The 11 sheets that contain silicon are searched for a band gap of 0.72 eV, within 0.09 eV, by calculating one candidate at a time with rVV10 in the unnamed plane-wave code.

Values of mean nearest-neighbour distance for the candidates, taken from earlier calculations:

| candidate | form | mean nearest-neighbour distance (Å) |
|---|---|---|
| MgSiTe3 | 2 layers | 2.823 |
| SiSnTe | single layer | 2.956 |
| SiSbTe3 | 2 layers | 2.634 |
| SiPbTeSe2 | single layer | 2.720 |
| ScSiSe3 | single layer | 2.401 |
| CrSiTe3 | single layer | 2.557 |
| In2SiS3 | single layer | 2.397 |
| SiBiTe3 | 2 layers | 2.647 |
| SiPbTeC | single layer | 2.163 |
| SiTe2 | single layer | 2.554 |
| Al2Si4O11 | 2 layers | 1.644 |

Earlier results for sheets that contain silicon show that a larger mean nearest-neighbour distance mostly goes with a smaller band gap. This guides the choice among the candidates.

1. Starting with MgSiTe3 gives 0.00 eV.
2. To bring the value up, SiSbTe3 with a smaller mean nearest-neighbour distance (2.634 Å) is calculated next: 0.70 eV.

The result is within the tolerance, and this crystal is the one sought.